# Finding the biaxial strain in the (0001) plane that gives Mo4Te4Se3S (P3m1) a chosen mean nearest-neighbour distance

At what biaxial strain in the (0001) plane does the mean nearest-neighbour distance of Mo4Te4Se3S (P3m1) come to 2.5839 Å, give or take 0.0010 Å? This search answers the question with LDA calculations run in CP2K. Runs are available at -1.6, -0.8, 0, +0.8 and +1.6 % and at no other settings.

A first calculation at 0 % returns 2.5789 Å.
The value obtained so far is too low. Since stretching a crystal usually moves its atoms apart, the next run uses +1.6 %, which gives 2.5895 Å.
From the last two results, a linear estimate places the target at roughly +0.75 %. The run at +0.8 %, the nearest available setting, yields 2.5842 Å.
With this result inside the tolerance, we stop after three runs.